In this example we had 11 crystals that contain oxygen and wanted to find one with a longitudinal speed of sound of 5.734 km/s, within 0.100 km/s. We calculated the longitudinal speed of sound with MACE-MPA-0 in MACE, one candidate at a time. The following table shows the volume per atom for each candidate, taken from earlier calculations.

```
candidate,volume per atom (Å³)
TiSbO3 (R3m),13.853
HfNbO4 (Cmmm),12.567
HfAl2SnO6 (P4/mmm),10.362
Zn2SiO4 (Pbam),9.533
BaScAlB2O7 (R3),16.566
YTaSiGeO8 (I-4m2),11.912
Ba4Si3GeO12 (P1),17.064
LaTeO (Cmce),23.323
Rb2KTa2NbO9 (P3m1),13.735
LuYO3 (R3c),14.212
Na6Te5O (P31m),31.663
```

We used a trend seen in earlier results for crystals that contain oxygen: those with a larger volume per atom mostly had a lower longitudinal speed of sound. This guided which candidate we picked.

The search started with Ba4Si3GeO12. The calculation gave 4.514 km/s. Too low. We moved to a crystal with a smaller volume per atom and chose YTaSiGeO8, at 11.912 Å³. Its result was 6.857 km/s. A straight line through the last two results put the target at a volume per atom of about 14.381 Å³. Of the candidates left, LuYO3 came nearest (14.212 Å³), and it gave 5.733 km/s. This was the crystal we had been looking for, so the search stopped here.